## Notes on share of Ga replaced by Al and the target density of Ga2InN3 (Cm)

Target: a density of 5.876 g/cm³ for Ga2InN3 (Cm), within 0.070 g/cm³. To get there, the share of Ga replaced by Al is changed and each run is calculated in VASP with PBE. The available settings are 0, 25, 50, 75 and 100 %, and no others can be run.

First run at 75 %: 5.146 g/cm³.
Since the value is too low and the trend is unknown, a test run follows at 25 %: 5.894 g/cm³.
That is within the tolerance of the target, so the search stops here.